Finding the strain along [0001] under uniaxial stress that gives AlInSbN (P3m1) a chosen density

Which strain along [0001] under uniaxial stress gives AlInSbN (P3m1) a density of 5.208 g/cm³ within 0.005 g/cm³? Runs with PET-OMat-S in UPET answer this. The available settings are limited to -2, -1, 0, +1 and +2 %.

Starting at +2 %, the result is 5.135 g/cm³. 0 % comes next, because the value is too low and stretching a crystal usually lowers its density. It yields 5.187 g/cm³. By a straight line through the last two runs, the target lies at about −0.8 %. Run at −1 %, the nearest available: 5.211 g/cm³. The search is complete after three runs, as this result lies within tolerance.